The question was which of 12 films that contain phosphorus came to an electron affinity of 5.04 eV, within 0.04 eV. Candidates were calculated one after the other with r2SCAN+D3(BJ) in VASP. The crystal structures had been relaxed with PBE before these calculations.

Earlier calculations had given the band gap for every candidate. These values are listed below.

```
candidate         crystal structure                   film  band gap (eV)
In2AsP(100)                  Pmn2_1                  8.6 Å            1.3
Al3AsP2(100)                  I-4m2                  3.9 Å            2.4
In2PN(11-20)                   P3m1                  7.8 Å            0.8
Ga3SbAsP(010)                    Cm                  8.2 Å            1.3
Tl2AsP(110)                       –  9 Å, P at the surface            0.5
Al2AsP(11-20)                  P3m1                  7.9 Å            2.1
AlInSbP(11-20)                 P3m1                  6.4 Å            0.5
AlIn2AsP2(11-20)               P3m1                 10.4 Å            1.4
Al3As2P(11-20)                 P3m1                  8.0 Å            1.5
In3SbP2(100)                  I-4m2                  4.4 Å            1.3
Al4SbAsP2(11-20)                R3m                  6.1 Å            0.3
Al2Ga3P5(11-20)                 R3m                  7.8 Å            1.6
```

Earlier results for films that contain phosphorus showed that those with a larger band gap mostly had a smaller electron affinity. This guided the choice of candidates. Run 1 was on Tl2AsP(110). The electron affinity came to 4.64 eV. Result too low. Moved to a smaller band gap with Al4SbAsP2(11-20) (0.3 eV): 5.05 eV. That matched the target of 5.04 eV within the tolerance, and the search among crystals stopped here.